Among 11 crystals of the CsCl type, we look for one with a lattice parameter a of 3.3309 Å, to within 0.0400 Å. Each candidate is calculated in turn, with PET-OMat-S in UPET 0.3.1. The table below gives the mean atomic mass of each candidate, which is known beforehand.

| candidate | mean atomic mass (u) |
|---|---|
| VRu | 76.01 |
| InAg | 111.34 |
| ZnNi | 62.04 |
| CoCu | 61.24 |
| ScPt | 120.02 |
| CdAg | 110.14 |
| GaFe | 62.78 |
| CsAu | 164.94 |
| ZrZn | 78.30 |
| GdCd | 134.83 |
| AlRh | 64.95 |

Among crystals of the CsCl type, a higher mean atomic mass mostly goes with a larger lattice parameter a, according to earlier results. That helps us pick the next candidate. The first candidate is AlRh, and its lattice parameter a comes out as 3.0005 Å. Too low, so we move to a higher mean atomic mass and try ZrZn (78.30 u), which gives 3.3400 Å. This crystal meets the target, and we stop after two runs.